Target: a mean nearest-neighbour distance of 1.796 Å for Mg3RuC4 (Immm), within 0.001 Å, set by thickness of a film with (100) faces. Runs use PBEsol in the unnamed code. Calculations are available only at 3.4, 5.1, 6.8 and 8.5 Å.

Starting at 8.5 Å gives 1.799 Å. Since the first run, at an extreme setting, came out too high, only the settings on one side remain. Setting 5.1 Å follows and gives 1.786 Å. The target lies between the results at 5.1 Å and 8.5 Å, so the next run is at 6.8 Å, between them. It gives 1.796 Å. The target 1.796 Å is met within the tolerance, which ends the search after three runs.